### Finding the pressure that gives AlGaIn2O6 (R3) a chosen minimum direct gap

For AlGaIn2O6 (R3), the minimum direct gap depends on pressure. Which value gives 4.401 eV, within 0.020 eV? PBE0 calculations in the unnamed plane-wave code decide. Before these calculations, the crystal structures had been relaxed with another method, PBE. The choice of settings is fixed. Calculations can be done at 0, 2.5, 5, 7.5 and 10 GPa, and at no other values.

The first run, at 5 GPa, gives 4.485 eV. Too high, then. With one run, the direction is not yet clear. We try 2.5 GPa next and get 4.391 eV. That is close enough to 4.401 eV. The search stops after two runs.